# Finding the biaxial strain in the (100) plane that gives Na4B2O5 (C2/c) a target minimum direct gap

This search looks for the biaxial strain in the (100) plane at which Na4B2O5 (C2/c) reaches a minimum direct gap of 3.624 eV, within 0.010 eV. I ran the calculations with PBE in VASP 6.6.1. Only the settings -1, 0, +1 and +2 % are open to me for calculations.

Starting point: 0 %, result 3.705 eV. The value is above the target. To find the direction, I tried −1 %, which gave 3.788 eV. From a straight line through the last two runs I expected the target near +1.0 %. The run at +1 %, the nearest setting, gave 3.625 eV. The result lies within the tolerance of the target, so no further runs are needed.